Which of 14 crystals that contain chlorine has a minimum direct gap of 5.27 eV, within 0.20 eV? The minimum direct gap is calculated for one candidate at a time with HSE06@PBE in GPAW 26.7.0. All calculations start from geometries previously relaxed with r2SCAN+D3(BJ).

The mean atomic mass of each candidate is already known and is listed below.

| candidate | mean atomic mass (u) |
|---|---|
| K2CdCl2F2 (P4/mmm) | 42.8 |
| MgCl2 (CdI2 type) | 31.7 |
| Bi2Se2ICl (Pmn2_1) | 123.0 |
| AsCl3 (P2_12_12_1) | 45.3 |
| BeCl2 (CdI2 type) | 26.6 |
| Cd3Br4Cl2 (P-1) | 80.9 |
| SiPCl (Cc) | 31.5 |
| TeH3CCl3 (P2_1/c) | 31.1 |
| TeCl (C2/m) | 81.5 |
| BeBrCl (Ima2) | 41.5 |
| SbI3Cl8 (P-1) | 65.5 |
| AlClO (Pmmn) | 26.1 |
| Bi2IClO2 (Pmn2_1) | 102.1 |
| PCl3 (P6_3) | 34.3 |

In earlier results for crystals that contain chlorine, the mean atomic mass and the minimum direct gap mostly move in opposite directions, so that a higher mean atomic mass tends to accompany a smaller minimum direct gap. This informs the choice of candidate.

1. Calculation begins with Bi2IClO2, which gives 2.87 eV.
2. Since the value falls short of the target, the next candidate has a lower mean atomic mass. This is SbI3Cl8 (65.5 u), which yields 2.13 eV.
3. For SbI3Cl8, the result departs from the target despite the trend, which indicates that factors other than mean atomic mass play a part. The search goes on. Since the value falls short of the target, the next candidate has a lower mean atomic mass. This is AlClO (26.1 u), which yields 7.62 eV.
4. Drawing a straight line through the last two points gives a mean atomic mass of approximately 43.0 u. Among the candidates not yet calculated, K2CdCl2F2 (42.8 u) is nearest, and it gives 5.52 eV.
5. A linear estimate places the target at a mean atomic mass of about 44.8 u. The closest remaining choice, AsCl3 with 45.3 u, returns 5.28 eV.

Since the value is sufficiently close to the target of 5.27 eV, this is the crystal that was being looked for. The search required five runs.